Finding the share of Br replaced by Cl that gives CsPbBr3 (cubic perovskite) the wanted lattice parameter a

The goal is to find the share of Br replaced by Cl at which the lattice parameter a for CsPbBr3 (cubic perovskite) comes to 5.792 Å, within 0.030 Å. I ran MACE-MPA-0+D3(BJ) calculations in MACE at several settings. For reference, the setup only allows runs at 0, 16.7, 83.3 and 100 %.

First run: 100 %, giving 5.685 Å. Since the first run used an extreme setting and its value was too low, the search can only move one way from there. The next run, with 16.7 %, gave 5.898 Å.

A straight line through the last two runs hits the target at about 58 %. The nearest setting available is 83.3 %, which gives 5.728 Å. That's where the search stops, with no setting inside the tolerance. The target, 5.792 Å, lies between what 16.7 % and 83.3 % give, and those two are neighbours. 83.3 % is the closer of the pair at 5.728 Å, and linear interpolation puts the crossing near 58 %.